For SnSiO4 (P2_1), the pressure giving a volume per atom of 14.73 Å³, with a tolerance of 0.20 Å³, was searched for. The calculations were carried out at the SevenNet-0 level using SevenNet. For this search, computations are limited to the settings 0, 1.5, 3, 4.5 and 6 GPa.

The search was started at 0 GPa. The result was 16.60 Å³.

A value that is too high has been obtained up to this point. Since pressure lowers the volume per atom, the setting 3 GPa is selected next, and the result is 13.84 Å³.

A linear estimate from the two most recent runs gives about 2.0 GPa. Since 1.5 GPa is the nearest available setting, it was used. The result was 14.70 Å³.

The tolerance is met, and the search is concluded with three runs in total.